## Adjusting share of Cd replaced by Hg to set the mean nearest-neighbour distance of Cd4Te3Se (Cm)

The aim was a mean nearest-neighbour distance of 2.759 Å for Cd4Te3Se (Cm), with a tolerance of 0.001 Å, reached by varying the share of Cd replaced by Hg. All runs were done in UPET at the PET-OMat-S+D3(BJ) level. Runs were available for 0, 25, 50, 75 and 100 %, and only for these.

At 0 %, the starting point, the result was 2.742 Å. With the first run at the end of the range and its value too low, only one direction was left to search. The run at 25 % followed and returned 2.747 Å.

From the last two runs, a linear estimate placed the target near 85 %. Since 75 % was the closest available setting, it was used, giving 2.758 Å. With this the target of 2.759 Å was met within the tolerance, and the search stopped.